### Finding the biaxial strain in the (001) plane that gives CdHgTeSe (Pmm2) a chosen density

To find the biaxial strain in the (001) plane for which the density of CdHgTeSe (Pmm2) is 6.485 g/cm³ (within 0.009 g/cm³), I ran a series of PBE calculations in VASP 6.6.1. Only -3, -2, -1 and 0 % can be used as settings.

At -2 %, the first calculation yields 6.551 g/cm³. I found the value to be too high. As stretching a crystal usually lowers its density, the next setting to try was -1 %, and it gave 6.504 g/cm³. Since the last step did not go far enough, I moved on to 0 % and obtained 6.461 g/cm³. No available setting meets the tolerance. The target of 6.485 g/cm³ lies between the results for -1 % and 0 %, which are neighbouring settings, but neither is close enough. The closer of the two is -1 %, with 6.504 g/cm³. A straight line between the two results reaches the target at about -0.6 %.